You wanted to know at which share of Sn replaced by Sb Ca2Sn3Pb3 (P-4m2) has a density of states near the Fermi level of 0.522 states/eV per atom, to within 0.005 states/eV per atom. I ran r2SCAN in VASP at several settings to find out. Relaxation of the structures was done earlier, with PBE. For the setting itself, the options are limited to 0, 33.3, 66.7 and 100 %.

The run at 66.7 % came first, with 0.499 states/eV per atom.

Since the value was too low and a single run gives no direction, I tried 100 % next and got 0.522 states/eV per atom. With that, the target of 0.522 states/eV per atom is met within the tolerance, and the search is done.